### Solution: picking one of the crystals of space group Pm with a set band gap

Question: which of the 16 crystals of space group Pm reaches a band gap of 4.2 eV, within 0.2 eV? It is answered by calculating one candidate at a time with HSE06 in VASP. The crystal structures were relaxed beforehand with another method, PBE.

Known in advance is the mean atomic mass of every candidate:

| candidate | mean atomic mass (u) |
|---|---|
| Si3Ge3N8 | 29.6 |
| Al4AsP3 | 34.5 |
| ScGa2BAs4 | 61.9 |
| Y4Sc2GaInN8 | 46.4 |
| BaSrZrTiO6 | 46.0 |
| TaNbSe5 | 95.5 |
| Ga8As7P | 69.6 |
| TaNbS5 | 62.0 |
| Sc4Ga3BN8 | 32.0 |
| SiGe5Sb8 | 97.5 |
| ZrTi2Pb3O9 | 63.5 |
| Y4AlGa3N8 | 44.0 |
| Li2Sb2Se3S | 65.8 |
| ZrTi3O8 | 30.2 |
| Si5GeSn2 | 56.3 |
| Cd5HgTe2SeS3 | 99.4 |

Since earlier results for crystals of space group Pm mostly pair a higher mean atomic mass with a smaller band gap, this trend directs the search. First comes TaNbS5. Its band gap is 0.0 eV. Below the target: a lower mean atomic mass is needed, and Si3Ge3N8, at 29.6 u, gives 4.6 eV. Next comes Sc4Ga3BN8, whose mean atomic mass of 32.0 u is nearest to 32.4 u, where a straight line through the last two results reaches the target. It gives 2.8 eV. That is too low, so a crystal with a lower mean atomic mass comes next: ZrTi3O8, with a mean atomic mass of 30.2 u. It gives 4.3 eV. Here the crystal meets the target of 4.2 eV, and no further candidates need checking.